# Determination of the biaxial strain in the (001) plane that gives BiO2 (C2/c) a specified volume per atom

Calculations with r2SCAN in VASP are used to find the biaxial strain in the (001) plane at which the volume per atom of BiO2 (C2/c) comes to 14.44 Å³, to within 0.02 Å³. Calculations are available only at 0, +1, +2 and +3 %.

The first run, at 0 %, gives 14.30 Å³. So far the result is too low. It is known that stretching a crystal usually gives it more volume. The search therefore moves to +1 %, and the result there is 14.43 Å³. With this result inside the tolerance, the search is complete after two runs.